This memo reports a search for the biaxial strain in the (10-10) plane at which ZrMoN2 (R-3m) has an in-plane stress of 2.55 GPa, to within 0.40 GPa. All runs use PET-OMat-S in UPET. Only the following settings can be checked: -1.5, -0.75, +0.75 and +1.5 %.

Starting at +0.75 % yields 1.28 GPa. At this stage the value is too low. Given that more stretching needs more tensile stress, +1.5 % is the setting to try. It returns 2.82 GPa. That is within tolerance of the target, so the search stops here.